At which share of Fe replaced by Pt does Fe5CoRh4 (P4/m) reach a lattice parameter a of 6.684 Å, within 0.010 Å? We answer that by running MACE-MPA-0 calculations in MACE. Keep in mind that the choices are 0, 6.67, 10 and 20 %. We can't do a run at any other setting.

Our first run is at 20 %, and it comes out at 6.885 Å.
Here the first run already used the outermost setting and landed too high. With only one side left to try, we take 6.67 %, and the result is 6.729 Å.
The linear estimate from the last two runs puts the target at about 2.8 %. At 0 %, the nearest option, we get 6.690 Å.
So we're within the tolerance, and that ends the search.